Screening crystals that contain zirconium for a target band gap

This search covers 12 crystals that contain zirconium. The target band gap is 1.63 eV, within 0.10 eV. Candidates are calculated one after the other with WC in SIESTA. The mean nearest-neighbour distance of every candidate is known from earlier calculations:

| candidate | structure | mean nearest-neighbour distance (Å) |
|---|---|---|
| ZrNb7N8 | P2/m | 2.175 |
| Zr2HfTiO8 | Cm | 2.005 |
| Zr2HfNbO8 | Cm | 2.050 |
| Sr3ZrTi2O9 | P-3m1 | 2.121 |
| Ba2ZrHfO6 | Fm-3m | 2.255 |
| ZrTi2SnO8 | Imm2 | 1.968 |
| ZrSi5C6 | P3m1 | 1.924 |
| ZrSi | Cmmm | 2.735 |
| ZrHfO4 | Cmmm | 2.084 |
| ZrSe2 | Pca2_1 | 2.638 |
| ZrTaC2 | P4/mmm | 2.267 |
| ZrSiO4 | P-3m1 | 1.753 |

Among crystals that contain zirconium, a larger mean nearest-neighbour distance mostly goes with a smaller band gap, according to earlier results. We use this to choose the next candidate. Run 1 is for ZrSi. It gives 0.00 eV. The last result is too low, so the search moves to a smaller mean nearest-neighbour distance. ZrTaC2 (2.267 Å) gives 0.00 eV. Below the target. Next candidate: ZrTi2SnO8, with a smaller mean nearest-neighbour distance of 1.968 Å. Result: 1.64 eV. The result is within the tolerance. This crystal is the answer. The search took three runs.